This protocol describes a search through 8 crystals of space group Fmm2 for a density of states near the Fermi level of 0.715 states/eV per atom, within 0.010 states/eV per atom. The candidates are calculated one by one with VASP at the PBEsol level.

Previous calculations provide the volume per atom of all candidates, and we summarise them in the table that follows.

| candidate | volume per atom (Å³) |
|---|---|
| ZrTa3Si2 | 16.5 |
| Al3InCu2 | 15.7 |
| FeCoPt2B2 | 10.6 |
| SiGeSn2 | 22.0 |
| HfTa3Si2 | 16.3 |
| ZrTa2NbSi2 | 16.5 |
| TiTa3Si2 | 15.6 |
| Fe3CoB2 | 8.6 |

To guide the choice, we rely on a trend seen in earlier results for crystals of space group Fmm2: where the volume per atom is larger, the density of states near the Fermi level is mostly lower.

1. For HfTa3Si2, the first candidate, the density of states near the Fermi level is 0.566 states/eV per atom.
2. The value falls short of the target. A candidate with a smaller volume per atom is FeCoPt2B2 (10.6 Å³), and its result is 0.710 states/eV per atom.

That meets the target of 0.715 states/eV per atom, so the search stops with this crystal.